The aim here is to find the biaxial strain in the (001) plane at which TiAlCoAg (P4mm) attains a density of 6.95 g/cm³, to within 0.01 g/cm³. The answer comes from calculations with PBE, run in CP2K 2026.2. Within this study, a crystal can be computed at -3.6, -2.4, -1.2 and 0 % only.

An initial run is made at -3.6 %, and it gives 7.00 g/cm³. It is well established that stretching a crystal usually lowers its density. As the current result was too high, the setting -2.4 % was the sensible next choice, and it returned 6.95 g/cm³. The result falls within the tolerance, which concludes the search.